### Finding the right biaxial strain in the (0001) plane for a chosen band gap in ScAu2BiO4 (P-3m1)

The aim here is to find the biaxial strain in the (0001) plane at which ScAu2BiO4 (P-3m1) has a band gap of 1.042 eV, give or take 0.009 eV, using calculations with WC in ABINIT 10.8.3. The structures used here come from an earlier relaxation with r2SCAN, a different method from the one used for the values. Only certain settings are open to the calculations here, namely -1.5, -0.75, 0, +0.75 and +1.5 %.

Starting at 0 %, we obtain 1.085 eV. This is above the target, but one run alone cannot say in which direction to move. A second run at +0.75 % gives 1.043 eV. This falls within the tolerance of the target, and the search ends after two runs.